The band gap of ZrS2 (single layer) as a function of biaxial strain in its plane

I now ask what biaxial strain in its plane brings the band gap of ZrS2 (single layer) to 1.323 eV, allowing a tolerance of 0.020 eV. To find out, I carried out a series of PBE calculations in Quantum ESPRESSO. The available data are limited to the settings -1, 0, +1 and +2 %.

The first run, at 0 %, gives 1.203 eV.

The result falls short of the target. To learn which way to proceed, I ran a second calculation at −1 %, with the result 1.085 eV.

A straight line through the last two runs reaches the target at about +1.0 %. The nearest available setting is +1 %, and there I obtain 1.312 eV.

I thus arrive at +1 %, where the value of 1.312 eV satisfies the target of 1.323 eV.